## Which of the crystals of space group Cmmm reaches the wanted density

Using VASP 6.6.1 with PBEsol, the workflow calculates the density of 17 crystals of space group Cmmm one by one until it finds a value of 7.2 g/cm³, within 0.3 g/cm³. Already known for every candidate, the mean atomic mass is given in the following table.

| candidate | mean atomic mass (u) |
|---|---|
| Ca4TiRuO8 | 31.23 |
| FeCo | 57.39 |
| HfMoSe4 | 98.39 |
| Ag3Au | 130.15 |
| TiTaAl6 | 48.84 |
| CaBrCl | 51.81 |
| TaWO4 | 71.46 |
| Al4TeSeO4 | 37.85 |
| Al4CuRh | 45.73 |
| ZrTi2VSi4 | 43.78 |
| FeCo3 | 58.16 |
| Ti3GeO8 | 28.69 |
| Ir3RuO8 | 67.14 |
| TaWSi4 | 79.52 |
| Hf3TiSe8 | 101.26 |
| W3S7O2 | 67.33 |
| Zr2GaInN4 | 52.88 |

Since, among crystals of space group Cmmm, the density has mostly been higher where the mean atomic mass is higher, the workflow takes this into account when choosing the next candidate.

The first calculation, for TaWSi4, yields 9.5 g/cm³.

This is too high, so the next candidate should have a lower mean atomic mass. The choice is FeCo, whose mean atomic mass is 57.39 u, and it gives 8.8 g/cm³.

With the last result too high, ZrTi2VSi4 is chosen next for its lower mean atomic mass of 43.78 u. Its calculation gives 4.9 g/cm³.

A linear estimate based on the last two results points to a mean atomic mass of about 51.81 u, so CaBrCl, whose mean atomic mass of 51.81 u is nearest among those left, is calculated next. It gives 2.9 g/cm³.

The result for CaBrCl moved away from the target, against the rule of thumb, which shows that mean atomic mass is not all that matters. The search continues. Since the result lies below the target, a crystal with a higher mean atomic mass is taken next: Zr2GaInN4, at 52.88 u, which gives 7.4 g/cm³.

This crystal satisfies the target within the tolerance, which ends the search after five runs.